Which of these 9 crystals of space group F-43m has a band gap of 3.41 eV, within 0.10 eV? The band gap is calculated with LDA in CP2K 2026.2, one candidate at a time. The crystal structures were relaxed with r2SCAN before these calculations.

We already have the mean atomic mass for all candidates, as shown here:

```
candidate  mean atomic mass (u)
MgSc4ZnO8                    28
MgZnGa4O8                    35
GeSn5N8                      56
MgZnAl4O8                    23
Ga8Sb7P                      90
LaMgNi4                      66
NaYCo4O8                     34
MgZnIn4O8                    48
Ga8SbP7                      56
```

Since earlier results for crystals of space group F-43m show a higher mean atomic mass mostly going with a smaller band gap, the search follows that pattern when choosing candidates. We start with MgZnGa4O8, which gives 2.75 eV. Too low. We move to a lower mean atomic mass and try MgSc4ZnO8 (28 u), which gives 3.40 eV. So this is the crystal we were looking for.